At which biaxial strain in the (11-20) plane does In7As6P (R3) reach a volume per atom of 28.1 Å³, within 0.1 Å³? We settle this with PBEsol calculations done in the unnamed code. We can run the calculation at -1.5, 0, +1.5 and +3 %, but not at settings between these values.

A first run at 0 % yields 27.8 Å³.

Our current value was too low. Physics helps here: stretching a crystal usually gives it more volume. That fixes the side of the next setting, +1.5 %, and the run there gave 28.3 Å³. Settings 0 % and +1.5 % sit next to each other and their results enclose the target of 28.1 Å³. Neither is close enough to count. The nearer one is +1.5 %, which gave 28.3 Å³. Drawing a straight line between the two results, the target would be met at roughly +0.9 %.